### The density of BaO (rock salt) as a function of biaxial strain in the (001) plane

The goal is a density of 6.374 g/cm³ for BaO (rock salt), within 0.030 g/cm³. We vary the biaxial strain in the (001) plane and calculate with rigid-ion Morse in LAMMPS. Calculations are available only at -2.4, -1.2, 0, +1.2 and +2.4 %.

A first run at 0 % yields 6.118 g/cm³. The current result is too low. It is known that stretching a crystal usually lowers its density. The search therefore moves to −2.4 %, which gives 6.383 g/cm³.

The tolerance is met, and the search ends here. An interpolation between the runs places exactly 6.374 g/cm³ at about −2.32 %.